Target band gap among crystals of three elements

The aim is to find, among 10 crystals of three elements, one with a band gap of 6.04 eV (tolerance 0.10 eV). Candidates are calculated one by one using B3LYP in VASP 6.6.1. The crystal structures had been relaxed beforehand with r2SCAN, not with the method used for these calculations.

The candidates and their previously known mean atomic mass are listed here.

```
candidate  structure  mean atomic mass (u)
Cd7Se3S4         R3m                  82.3
LaYN2         P4/mmm                  64.0
AlIn2P3         Imm2                  58.3
LaY3N4         Pm-3m                  57.7
ZrTi3O8         Immm                  30.2
KSbO3            R-3                  41.8
ScInN2            Cm                  46.9
Ce2HfO6        P-3m1                  61.6
TiSiO4        Cmc2_1                  23.3
SrMgTe2         R-3m                  91.8
```

Earlier results for crystals of three elements show that those with a higher mean atomic mass mostly have a smaller band gap, and this guided the choice of candidates. KSbO3 is calculated first and gives 4.86 eV. Too low. Moving to a lower mean atomic mass, the search takes TiSiO4, at 23.3 u, which returns 6.05 eV. This crystal is therefore the one sought, and the search ends here.